Using r2SCAN in the unnamed plane-wave code, we look for the share of Nb replaced by Ta that gives HfTi2Nb3N6 (Pmm2) a lattice parameter c of 9.3470 Å, within 0.0030 Å. We are restricted to the settings 0, 33.3, 66.7 and 100 %, since these are the only ones for which calculations can be run.

The first run, at 33.3 %, gives 9.3592 Å. This is too high, and a single run does not tell us in which direction to move, so a second run is made at 66.7 %. It gives 9.3457 Å. With this result inside the tolerance, the search is complete. It took two runs. An interpolation between the runs places the exact value of 9.3470 Å at about 63.5 %.